The target is a defect formation energy of 1.3 eV, with a tolerance of 0.2 eV. We compute candidates from 14 point defects in crystals that contain carbon one after the other, using MACE-MPA-0 in MACE.

The table below lists the outward shift of the neighbours of each candidate from earlier calculations.

| candidate | crystal structure | defect | mean outward shift of neighbours (Å) |
|---|---|---|---|
| Si4GeC3 | P-43m | Si vacancy, cell of 31 atoms | -0.42 |
| Zr6CN3 | R3 | N vacancy (site 1 of 3), cell of 29 atoms | 0.06 |
| Zr3TiC4 | Pm-3m | Ti-on-Zr antisite, cell of 32 atoms | -0.05 |
| Ta2C | CdI2 type | C vacancy, cell of 26 atoms | 0.03 |
| Nb3CN2 | P-6m2 | N vacancy, cell of 23 atoms | 0.02 |
| Nb2CS | P6_3/mmc | Nb vacancy, cell of 31 atoms | 0.00 |
| LaRu3C2 | P6/mmm | Ru-on-La antisite, cell of 36 atoms | -0.04 |
| HfSn3C4 | P-43m | Sn vacancy, cell of 31 atoms | 0.43 |
| Ti5P4C | R-3m | P vacancy (site 1 of 2), cell of 29 atoms | 0.09 |
| Si2Ge3C3 | P3m1 | Ge vacancy (site 2 of 3), cell of 31 atoms | -0.30 |
| SiSnC2 | P-4m2 | Sn vacancy, cell of 31 atoms | 0.07 |
| Ti3CN2 | P-3m1 | Ti vacancy (next to 6 N), cell of 23 atoms | 0.08 |
| Hf3Ti3C2N4 | Cm | Hf vacancy (next to 3 C and 3 N), cell of 35 atoms | 0.05 |
| HfTiC2 | P4/mmm | Ti vacancy, cell of 31 atoms | 0.14 |

Earlier results for point defects in crystals that contain carbon show that those with a larger outward shift of the neighbours mostly have a higher defect formation energy. This guides the choice of the next candidate.

We begin with the Hf vacancy in Hf3Ti3C2N4 and find 4.7 eV.

This is too high, so we take a crystal with a smaller outward shift of the neighbours next: the Ge vacancy in Si2Ge3C3, whose outward shift of the neighbours is -0.30 Å. It gives -1.6 eV.

A linear estimate from the last two results places the target near an outward shift of the neighbours of -0.14 Å. We take the Ti-on-Zr antisite in Zr3TiC4, the closest remaining candidate at -0.05 Å, and obtain 0.3 eV.

The result lies below the target. We move to a larger outward shift of the neighbours and choose the C vacancy in Ta2C (0.03 Å), which yields 0.7 eV.

The search ends here without a match. The results so far and the search rule place the wanted outward shift of the neighbours between 0.03 Å and 0.05 Å, but none of the untried candidates falls in that range. The closest value comes from the C vacancy in Ta2C, at 0.7 eV.